This section asks which pressure gives SrAl2PbO6 (P4/mmm) a density of 7.06 g/cm³, within 0.03 g/cm³. Each run is a PBEsol calculation in VASP 6.6.1. Runs can be carried out at 0, 4, 8, 12 and 16 GPa but not in between or beyond these settings.

The search begins at 12 GPa, with a result of 7.35 g/cm³.
So far the value is too high. Since pressure raises the density, the next run moves to the side that this points to, with 4 GPa, and gives 7.05 g/cm³.
This meets the tolerance, and the search ends here, having taken two runs in total.